Calculations with PET-OMat-S in UPET 0.3.1 are used to search 14 crystals of space group Cmm2 for a Debye temperature of 325 K, within 20 K. One candidate is calculated at a time. Values of the volume per atom from earlier calculations are available for all candidates and are tabulated below.

| candidate | volume per atom (Å³) |
|---|---|
| Co7Cu | 10.9 |
| Ta2NbWMo2 | 17.0 |
| TaNbAgMo3 | 16.8 |
| ZrFe3Mo3Si6 | 14.3 |
| Zr2NbVO8 | 12.4 |
| VFe7B4 | 9.1 |
| Nb3W4Mo | 16.9 |
| TiTa2NbO8 | 11.8 |
| TaAgW2 | 17.0 |
| Mg3Zn2Hg3Se8 | 27.4 |
| Ta5W3 | 17.4 |
| TaWMo2Si8 | 13.9 |
| Al2Ga2Sb3P | 27.6 |
| Ta2W3Mo | 16.7 |

The selection relies on a trend seen in earlier results for crystals of space group Cmm2: those with a larger volume per atom mostly have a lower Debye temperature.

For Mg3Zn2Hg3Se8, the first candidate, the calculated Debye temperature is 200 K. To raise the result, the next crystal has a smaller volume per atom: Ta5W3, at 17.4 Å³. Its calculation gives 241 K. The result lies below the target, so ZrFe3Mo3Si6 is taken next because of its smaller volume per atom of 14.3 Å³. It gives 523 K. Using a linear estimate from the last two results, the target corresponds to a volume per atom of about 16.5 Å³. Ta2W3Mo is closest with 16.7 Å³, and its calculation yields 309 K. The crystal sought has thus been found after four runs.